### On the choice of share of Ti replaced by Nb for a specified density in TiB2 (P6/mmm)

The target is a density of 5.467 g/cm³ for TiB2 (P6/mmm), with a tolerance of 0.100 g/cm³. The share of Ti replaced by Nb is varied between runs, each calculated with PET-OMAD-S in UPET. At settings other than 0, 33.3, 66.7 and 100 %, no runs could be done.

A first run is made at 0 %. It gives 4.593 g/cm³.
Since the search began at an end of the range and the result there is too low, only one side of the range is left to examine. The calculation at 33.3 % gives 5.432 g/cm³.
The result therefore agrees with the target of 5.467 g/cm³ within the tolerance, and no further run is needed.